Finding the pressure at which Sr2TaBiO6 (P4/mmm) reaches a given volume per atom

The task is to determine the pressure that brings the volume per atom of Sr2TaBiO6 (P4/mmm) to 15.3 Å³, allowing a deviation of 0.1 Å³. Each run is a SevenNet-l3i5 calculation in SevenNet 0.13.0. Consider only 0, 3, 6 and 12 GPa, since runs at any other setting are not possible here.

The first run, at 0 GPa, gives 15.6 Å³. The value so far is too high. Since pressure lowers the volume per atom, the next setting is 6 GPa. It gives 14.9 Å³. Drawing a straight line through the last two results puts the target near 2.6 GPa. The closest setting available is 3 GPa. It gives 15.3 Å³. Result: 3 GPa, with 15.3 Å³, which is within tolerance of the target 15.3 Å³.